I searched for the biaxial strain in its plane at which the band gap of W2SeS3 (single layer) is 1.24 eV, give or take 0.05 eV, using LDA in PySCF. Before these calculations, I relaxed the structures with PBE. For the setting itself, the options are limited to 0, +1, +2 and +4 %.

Starting at 0 %, the calculation gave 1.76 eV. After the first result came back too high at an end of the range, the search could only go one way. +2 % was next in line and returned 1.26 eV. This lands close enough to the target of 1.24 eV, and the search ended after two runs.